A target Debye temperature among crystals of two elements

This part records a search among 14 crystals of two elements for a Debye temperature of 420.8 K, within 10.0 K. Each candidate was calculated on its own with PET-OMat-S in UPET. Each candidate's volume per atom is known from earlier calculations and is given in the following table.

```
candidate,volume per atom (Å³)
Mg2Pd (P6_222),19.246
Th5Sn3 (P6_3/mcm),31.269
AuSi (NiAs type),18.440
Al7Ag (R-3m),16.565
MgTe (R3m),34.525
ZrHf (R-3m),22.803
SnO2 (R32),26.621
LuN (rock salt),13.428
Mn2Al (I4/mmm),11.498
PdRu (P4/mmm),14.428
ThRu2 (cubic Laves),18.837
CaGe2 (CdI2 type),23.656
NaAs (P4/mmm),20.548
CoCu2 (C2/m),11.489
```

In my earlier results for crystals of two elements, those with a larger volume per atom mostly have a lower Debye temperature. I used this to guide the choice, but only within crystals of two elements. First I calculated MgTe and got 177.5 K. That is too low, so I moved to a crystal with a smaller volume per atom: CaGe2, at 23.656 Å³. It gave 311.4 K. A linear estimate from the last two results points to a volume per atom of about 14.776 Å³. Among those left, PdRu with 14.428 Å³ comes closest, and its result was 423.4 K. That matches the target of 420.8 K within the tolerance, which makes this crystal the one sought. The search took three runs.